## Locating the thickness of a film with (11-20) faces at which SrCdSnH2 (P3m1) attains a target band gap

The target is a band gap of 0.50 eV ± 0.02 eV for SrCdSnH2 (P3m1). The thickness of a film with (11-20) faces is varied and each setting is evaluated with LDA in VASP. Geometries were taken from a preceding PBEsol relaxation. Calculations are available only at the following settings: 7.1, 9.5, 11.9 and 14.2 Å.

The first run, at 14.2 Å, gives 0.24 eV.

With the first result, obtained at the end of the range, lying below the target, the remaining candidates all lie on one side. 9.5 Å follows and yields 0.51 eV.

This agrees with the target within the tolerance. The search ends after two runs.